### Searching crystals that contain rhenium for a chosen electron mean free path at 300 K

Which of these 13 crystals that contain rhenium reaches an electron mean free path at 300 K of 7.04 nm? A miss of up to 0.40 nm is allowed. We compute the electron mean free path at 300 K of one candidate after another, using PBEsol in the unnamed code. We start from known values. Earlier calculations give the Drude plasma energy listed here for each candidate.

```json
[
  {"candidate": "TaReMoP3 (P-6)", "Drude plasma energy (eV)": 3.0},
  {"candidate": "VRe (CsCl type)", "Drude plasma energy (eV)": 6.0},
  {"candidate": "ReW (CsCl type)", "Drude plasma energy (eV)": 8.7},
  {"candidate": "Ta2Re3 (R-3m)", "Drude plasma energy (eV)": 6.4},
  {"candidate": "NbRe2 (I4/mmm)", "Drude plasma energy (eV)": 8.0},
  {"candidate": "ReB2 (P6_3/mmc)", "Drude plasma energy (eV)": 6.1},
  {"candidate": "NbRe (Cmme)", "Drude plasma energy (eV)": 6.8},
  {"candidate": "Re2W3 (R-3m)", "Drude plasma energy (eV)": 7.9},
  {"candidate": "TiTaRe2 (P4mm)", "Drude plasma energy (eV)": 5.9},
  {"candidate": "TaRe2 (CdI2 type)", "Drude plasma energy (eV)": 8.2},
  {"candidate": "NbRe2 (CdI2 type)", "Drude plasma energy (eV)": 8.4},
  {"candidate": "Pt3Re (I4/mmm)", "Drude plasma energy (eV)": 5.9},
  {"candidate": "TaRe (P4/nmm)", "Drude plasma energy (eV)": 5.1}
]
```

We use a rule from earlier results for crystals that contain rhenium. A higher Drude plasma energy usually comes with a shorter electron mean free path at 300 K. This guides the choice.

Our first choice is Pt3Re. The calculation gives 8.12 nm. A higher Drude plasma energy should bring the value down. So we try Ta2Re3, at 6.4 eV. The result is 7.05 nm. This is the crystal we were looking for.